Using r2SCAN+D3(BJ) in VASP, we search for the pressure at which the lattice parameter a of TaW3S8 (Pmm2) equals 3.192 Å to within 0.003 Å. In answering this, we are restricted to the settings at which a run can be made, namely 0, 2, 4 and 8 GPa.

Starting at 0 GPa, we obtain 3.210 Å.

We know that pressure usually shortens the lattice parameters. With the current value too high, this points us toward 2 GPa, and the run there gives 3.193 Å. That falls within the tolerance, so no further runs are needed, and the search is complete after two runs.